To identify, among 14 films that contain gallium, a crystal with an ionisation energy of 4.764 eV to within 0.050 eV, r2SCAN calculations in GPAW are carried out for one candidate after another. The band gap of every candidate is already known from previous calculations. The values are as follows.

```
candidate         crystal structure    film  band gap (eV)
GaInAs2(11-20)                 P3m1   4.1 Å            2.0
CsGaS2(001)                    C2/c   8.3 Å            3.2
GaAgSe2(110)                  I-42d   8.4 Å            1.8
AlGaS3(010)                      Cc   9.6 Å            2.4
GaAlAs2(010)                     Cm   6.0 Å            1.3
Ga2GeS(110)                   I-42d  15.8 Å            1.2
AlGaBAs3(11-20)                P3m1   3.8 Å            1.9
LiGaSe2(110)                  I-42d  10.4 Å            2.8
Ga2InSb3(100)                 I-4m2   6.6 Å            0.2
GaP(110)                zinc blende  11.7 Å            1.5
GaIn3Te2Se2(100)                 C2   4.1 Å            1.7
Ga3AlAs4(11-20)                P3m1   6.0 Å            1.2
Al3Ga2Sb5(100)                 Imm2   6.5 Å            0.3
GaTlTe2(100)                 I4/mcm   4.2 Å            1.1
```

The choice is guided by earlier results for films that contain gallium, in which the ionisation energy is mostly higher where the band gap is larger.

We begin with GaTlTe2(100), which gives 5.428 eV. As the result exceeds the target, the next candidate should have a smaller band gap. Ga2InSb3(100), with 0.2 eV, yields 4.744 eV. This is the crystal that was sought, and the search ends after two runs.